This work finds, by PBEsol calculations with VASP, the pressure for which the basal-plane product of resistivity and mean free path of LaC2 (I4/mmm) equals 13.51 ×10⁻¹⁶ Ω m² to within 0.05 ×10⁻¹⁶ Ω m². The accessible settings are limited to 0, 4, 8 and 12 GPa.

The first run, at 8 GPa, gives 13.21 ×10⁻¹⁶ Ω m². This is too low, and one run does not indicate the direction, so a second run at 12 GPa follows. It gives 12.98 ×10⁻¹⁶ Ω m². The linear estimate from the last two runs is about 2.8 GPa. At 4 GPa, nearest to it, the result is 13.48 ×10⁻¹⁶ Ω m². Agreement with the target of 13.51 ×10⁻¹⁶ Ω m² is within the tolerance, which concludes the search after three runs.

The table below collects every run reported here, ordered as carried out.

```json
[
  {"pressure (GPa)": 8, "basal-plane product of resistivity and mean free path (×10⁻¹⁶ Ω m²)": 13.21},
  {"pressure (GPa)": 12, "basal-plane product of resistivity and mean free path (×10⁻¹⁶ Ω m²)": 12.98},
  {"pressure (GPa)": 4, "basal-plane product of resistivity and mean free path (×10⁻¹⁶ Ω m²)": 13.48}
]
```